I looked for a crystal among 8 crystals of space group Imm2 whose maximum zone-centre phonon frequency without LO shift is 636 cm⁻¹, allowing 10 cm⁻¹ either way, using PET-OMat-S in UPET on one candidate at a time. For reference, here is the mean nearest-neighbour distance of every candidate from earlier calculations.

```
candidate  mean nearest-neighbour distance (Å)
Cs2MnFeS4                                2.509
Bi3N5                                    2.240
TiVMoN3                                  2.071
Ga2SbAsP2                                2.474
ZrHf2CN2                                 2.274
TaSi2Ge2C                                2.178
YSc2GaN4                                 2.158
In3As2P                                  2.617
```

Earlier results for crystals of space group Imm2 show that those with a larger mean nearest-neighbour distance mostly have a lower maximum zone-centre phonon frequency without LO shift. I use this to guide the choice.

Starting with In3As2P, I obtain a maximum zone-centre phonon frequency without LO shift of 292 cm⁻¹. The result is too low. Next is Bi3N5, whose mean nearest-neighbour distance is smaller at 2.240 Å, and it gives 557 cm⁻¹. The last two results define a straight line that reaches the target at a mean nearest-neighbour distance of about 2.128 Å. Of the candidates not yet calculated, YSc2GaN4 (2.158 Å) is closest, and its result is 638 cm⁻¹. This crystal meets the target within the tolerance, and I stopped after three runs.